Calculations with LDA in GPAW serve to determine the thickness of a film with (11-20) faces at which Hf2AsP (P6_3/mmc) reaches a work function of 4.234 eV, within 0.030 eV. Relaxation of the structures had been done with PBEsol in advance. Calculations can be carried out only at the following settings: 3.7, 5.5, 7.4 and 9.2 Å.

The first run, at 7.4 Å, gives 4.340 eV. Too high so far. With only one run the direction is unknown, so 3.7 Å is tried next and gives 4.869 eV. Since the last step went the wrong way, the next run is made at 9.2 Å instead, giving 4.247 eV. This meets the target of 4.234 eV within the tolerance, and no further runs are needed after three runs.